For RbC8 (P6/mmm), we look for the strain along [0001] under uniaxial stress that brings the density to 2.568 g/cm³, allowing a tolerance of 0.005 g/cm³. Each run is a calculation with LDA in VASP 6.6.1. The calculations are limited to a fixed set of settings, namely -2, -1, 0, +1 and +2 %, and no values in between are available.

The first calculation is done at −1 %. It gives 2.621 g/cm³. The value so far is too high. Since stretching a crystal usually lowers its density, the next setting should lie on the side this indicates, and so we take 0 %, which gives 2.596 g/cm³.

A straight line through the last two runs reaches the target at about +1.1 %. The nearest available setting is +1 %, and it gives 2.571 g/cm³. This result is within the tolerance, so the search is finished.